This memo sets out a search among 12 crystals that contain nickel for a Debye temperature of 409 K within 7 K, calculating one candidate at a time with PET-OMat-S in UPET.

For each candidate, the volume per atom from previous calculations is tabulated below.

```
candidate    structure  volume per atom (Å³)
MnFeNi9Pt         Amm2                11.487
In2Ni6BiSb        Pmm2                16.257
MnFe3Co2Ni6         Pm                11.219
Ni3Pd           P4/mmm                11.989
Al2Ni3Cu3         Pmm2                11.785
Ni2W3             Immm                14.114
NiCu3Ru           I4mm                12.067
Co2NiPd         P4/mmm                12.099
MnFeNi2Pt4      I4/mmm                13.778
MgSc4NiO8        F-43m                12.242
Co2NiRuSi8      P4/mmm                13.615
In2NiAg           C2/m                20.419
```

Earlier results for crystals that contain nickel show that those with a larger volume per atom mostly have a lower Debye temperature. This guides the choice of candidates. First candidate: MnFeNi2Pt4, giving a Debye temperature of 337 K. The value falls short of the target. We therefore moved to Al2Ni3Cu3, whose volume per atom is smaller at 11.785 Å³, and obtained 410 K. That matches the target of 409 K, so this is the crystal being looked for.